## Among films that contain zinc, a crystal with the right work function

Among 11 films that contain zinc, the search looks for one whose work function comes to 3.951 eV, give or take 0.070 eV, calculating candidates one by one with PBE in GPAW.

Earlier calculations already provide the mean nearest-neighbour distance of each candidate, listed in the table below.

```
candidate,crystal structure,film,mean nearest-neighbour distance (Å)
ZnO(110),rock salt,10.7 Å,2.093
ZnSiAsP(11-20),R3m,9.7 Å,2.331
ZnSnAsP(11-20),R3m,6.2 Å,2.465
ZnPd3(0001),P6_3/mmc,6.8 Å,2.730
MnZn(110),CsCl type,17.0 Å,2.587
BaZn2(001),Imma,6.1 Å,2.795
BaZn2Al2(100),–,"9 Å, Zn at the surface",2.819
NbZn3(111),Cu3Au type,4.5 Å,2.588
ZnAl(11-20),R-3m,8.6 Å,2.690
ZnRuB4(110),Pmm2,7.3 Å,1.832
Li3ZnSn(11-20),R3m,6.8 Å,2.721
```

In earlier calculations on films that contain zinc, a larger mean nearest-neighbour distance has mostly been accompanied by a smaller work function, which gives the search a sensible direction.

1. To start with, BaZn2Al2(100) is calculated and gives 3.317 eV.
2. Being too low, the result points towards a smaller mean nearest-neighbour distance, so MnZn(110) is tried next. Its mean nearest-neighbour distance is 2.587 Å, and it yields 4.607 eV.
3. Drawing a straight line through the two latest results suggests a mean nearest-neighbour distance of roughly 2.705 Å. The nearest remaining candidate is ZnAl(11-20), at 2.690 Å, which yields 3.996 eV.

That is within the tolerance, so this crystal is the one the search was looking for, found after three runs.